# Looking for a crystal with a chosen change in volume per atom among magnesium-doped crystals

Among 10 magnesium-doped crystals, I searched for the one whose change in volume per atom is 0.401 %, with a tolerance of 0.060 %. I calculated the change in volume per atom for each candidate in turn using GFN1-xTB in tblite.

For each candidate, the distance to the site's neighbours is known from earlier calculations, as shown in the following table.

| candidate | crystal structure | defect | mean distance to neighbours (Å) |
|---|---|---|---|
| GaIn2P3 | P3m1 | Mg-doped, cell of 24 atoms | 2.4701 |
| AlInAsP | R3m | Mg-doped, −1.5% biaxial strain in the (0001) plane, cell of 28 atoms | 2.4893 |
| Al2GaAsP2 | Imm2 | Mg-doped, cell of 30 atoms | 2.5077 |
| Al3GaAsP3 | Cm | Mg-doped, −1% biaxial strain in the (001) plane, cell of 32 atoms | 2.4842 |
| Al2GaIn2P5 | Cm | Mg-doped, cell of 30 atoms | 2.4962 |
| TiC | rock salt | Mg-doped, cell of 54 atoms | 2.2094 |
| Rh | fcc | Mg-doped, cell of 27 atoms | 2.7090 |
| Al4Ga3As7 | R3m | Mg-doped, cell of 42 atoms | 2.5040 |
| Al2InAsP2 | P3m1 | Mg-doped, cell of 24 atoms | 2.4829 |
| Al4AsP3 | Amm2 | Mg-doped, −1.2% biaxial strain in the (001) plane, cell of 32 atoms | 2.4886 |

For magnesium-doped crystals, earlier results suggest that the change in volume per atom is mostly larger when the distance to the site's neighbours is larger. I used this rule to pick candidates.

The first candidate I calculated was Mg-doped Al4AsP3, and its change in volume per atom came out as 0.831 %.

This was too high, so I chose a crystal with a smaller distance to the site's neighbours next: Mg-doped GaIn2P3, whose distance to the site's neighbours is 2.4701 Å. It gave −1.081 %.

Because the result was too low, I looked for a larger distance to the site's neighbours and chose Mg-doped Al3GaAsP3 at 2.4842 Å. I got 0.345 %.

So this is the crystal I was searching for, and I stopped at this point.